# Searching crystals of space group Pc for a target formation energy

The question is which of 10 crystals of space group Pc has a formation energy of -2.53 eV/atom, within 0.03 eV/atom. I calculated candidates one at a time using PBE+U in VASP 6.6.1.

For each candidate the mean atomic mass is already known and given here.

\begin{tabular}{lr}
\hline
candidate & mean atomic mass (u) \\
\hline
V2NiO3F3 & 29.51 \\
Na6TiVO7 & 23.25 \\
Li3V2TlO6 & 35.26 \\
LiNiGe3O8 & 31.65 \\
RbK5Cr2O7 & 33.13 \\
LiFe2OF5 & 25.51 \\
Li3Fe2Si2O8 & 21.11 \\
Fe4OF7 & 31.03 \\
FeAg2SiO4 & 45.46 \\
V2Ag3AuO6 & 59.87 \\
\hline
\end{tabular}

In earlier results for crystals of space group Pc, the formation energy is mostly higher when the mean atomic mass is higher. This trend guides the choice.

The search starts at V2Ag3AuO6, whose formation energy is -1.31 eV/atom. Above the target, so I went to a lower mean atomic mass. LiFe2OF5 (25.51 u) gives -2.59 eV/atom. The linear estimate from the last two points gives a mean atomic mass of about 27.12 u. Of the remaining crystals, V2NiO3F3 comes closest at 29.51 u, with -2.50 eV/atom. That is close enough to -2.53 eV/atom, so the search ends with this crystal.